Aim: find the pressure at which SrCaTi2O6 (I-42m) has a mean nearest-neighbour distance of 2.0332 Å, within 0.0010 Å. Calculations with PBEsol in Quantum ESPRESSO 7.5. The calculations can be done at 0, 2, 4 and 6 GPa and at no other settings.

Run 1, at 0 GPa, gives 2.0544 Å. With the value too high, 4 GPa is taken next, since pressure usually brings the atoms closer together. Obtained: 2.0401 Å. Straight-line estimate: 5.9 GPa. Next run at the nearest available setting, 6 GPa. Result 2.0334 Å. That meets the target 2.0332 Å within tolerance. Search stopped after three runs.